## Pressure as a control on the Fermi velocity of BaHg (CsCl type)

Using r2SCAN in VASP, we searched for the pressure giving a Fermi velocity of 6.850 ×10⁵ m/s for BaHg (CsCl type), to within 0.010 ×10⁵ m/s. Runs were possible only at 0, 0.5, 1 and 1.5 GPa.

Starting at 0 GPa, we obtained 6.755 ×10⁵ m/s. Because the first run, at an extreme setting, already gave a value that was too low, the search could only move in one direction. 1 GPa came next and gave 6.927 ×10⁵ m/s. Following a straight line through the previous two runs to about 0.55 GPa, we ran at the nearest setting, 0.5 GPa, and obtained 6.845 ×10⁵ m/s. The value was within the tolerance, which ended the search.